For Ba2GeSnO6 (P4/mmm), the biaxial strain in the (001) plane is sought at which the density equals 6.74 g/cm³ to within 0.02 g/cm³. The calculations use MACE-MPA-0 in MACE. Runs can be carried out at the following settings only: -1.2, 0, +1.2 and +2.4 %.

The search begins at 0 %, with a result of 6.84 g/cm³. It is known that stretching a crystal usually lowers its density. With the current value too high, this points to +1.2 % as the next setting, which gives 6.73 g/cm³. This value meets the tolerance, and no further runs are needed. For exactly 6.74 g/cm³, interpolation between the runs gives a setting of about +1.09 %.